The goal is a Drude plasma energy of 3.84 eV, within 0.01 eV, for IrO2 (rutile). The setting to adjust is the biaxial strain in the (001) plane, and each run uses PBEsol in the unnamed plane-wave code. Keep in mind that calculations are possible at -2.4, -1.2, 0, +1.2 and +2.4 % only.

Starting at 0 %, the result is 3.95 eV. With the result above the target and only one run done, the direction is unclear. A run at +2.4 % gives 3.82 eV. Since the results at 0 % and +2.4 % lie on either side of the target, +1.2 % is tried next and gives 3.88 eV. Since 3.84 eV lies between the results for the adjacent settings +1.2 % and +2.4 %, and neither is within the tolerance, no available setting fits. The best we can report is +2.4 %, giving 3.82 eV. Linear interpolation between the two suggests about +2.0 %.